For Li2NbBiO6 (R-3), the aim is a minimum direct gap of 1.70 eV, within 0.01 eV, and the strain along [0001] under uniaxial stress needed for it is sought through calculations with PBEsol in VASP 6.6.1. Runs could be performed at -1.5, 0, +1.5 and +3 % and at no other settings.

A first calculation at 0 % gives 1.74 eV. Too high as it stands, the result leaves the direction open, so the next run is placed at -1.5 %. It gives 1.77 eV.

A straight line through the last two runs reaches the target at about +2.0 %. The nearest available setting is +1.5 %, which gives 1.70 eV. That result is within the tolerance, and no further runs were needed.